Which pressure gives Mg3PbS4 (R3m) the band gap we want

So for Mg3PbS4 (R3m), we're looking for the pressure where the band gap comes out at 1.734 eV, within 0.005 eV. The runs are r2SCAN, done in VASP 6.6.1. We can't pick any setting we like. We can run at 0, 1, 2, 3 and 4 GPa, and only there.

The first run is at 0 GPa, and it gives 1.754 eV. The first run used the extreme setting. Its value came out too high. That leaves one direction. We try 1 GPa and get 1.731 eV.

Close enough to 1.734 eV. We can stop. For exactly 1.734 eV, interpolation between the runs gives about 0.87 GPa.